This search looks for the pressure that brings the lattice parameter a of CuAgCl2 (R-3m) to 3.292 Å, within 0.010 Å, using PBEsol in VASP. The settings open to us are limited to 0, 4, 8, 12 and 16 GPa.

Run one is at 0 GPa and gives 3.581 Å.

Pressure usually shortens the lattice parameters. With the current value too high, that points to 4 GPa, which gives 3.478 Å.

By a straight line through the last two points, the target lies at about 11.2 GPa. The run at 12 GPa, the closest setting available, gives 3.315 Å.

The last change moved toward the target without reaching it, so 16 GPa is next and gives 3.254 Å.

Search ends without a match. 3.292 Å lies between the results of the neighbours 12 GPa and 16 GPa, yet both miss the tolerance. 12 GPa comes closest at 3.315 Å, and linear interpolation puts the target near 13.5 GPa.

Table of these runs, chronological:

```
pressure (GPa)	a (Å)
0	3.581
4	3.478
12	3.315
16	3.254
```